Looking for a target Fermi velocity among crystals of space group Cmmm

Which of these 13 crystals of space group Cmmm reaches a Fermi velocity of 7.590 ×10⁵ m/s (within 0.200 ×10⁵ m/s)? We check one candidate after another with PBEsol calculations in GPAW 26.7.0.

Earlier calculations give the mean nearest-neighbour distance for each candidate:

| candidate | mean nearest-neighbour distance (Å) |
|---|---|
| TiMo3 | 2.69 |
| PtIr | 2.66 |
| CuRu | 2.55 |
| GaAg | 2.70 |
| TiNbGe2 | 2.60 |
| VSi | 2.47 |
| Cu3Ir | 2.58 |
| ZrSi | 2.73 |
| Co2NiRu | 2.51 |
| NbAg | 2.70 |
| MnFe3 | 2.41 |
| RuW | 2.62 |
| NbW3 | 2.73 |

Among crystals of space group Cmmm, a larger mean nearest-neighbour distance has mostly gone together with a higher Fermi velocity in earlier results, which helps guide the choice here.

Our first calculation is for VSi. The result is 4.378 ×10⁵ m/s.

That is too low, so we pick a crystal with a larger mean nearest-neighbour distance next: RuW, whose mean nearest-neighbour distance is 2.62 Å. It gives 4.682 ×10⁵ m/s.

That is too low. The next candidate, NbW3, has a larger mean nearest-neighbour distance (2.73 Å) and gives 7.490 ×10⁵ m/s.

This one is close enough to 7.590 ×10⁵ m/s: NbW3 gives 7.490 ×10⁵ m/s. That makes three runs altogether.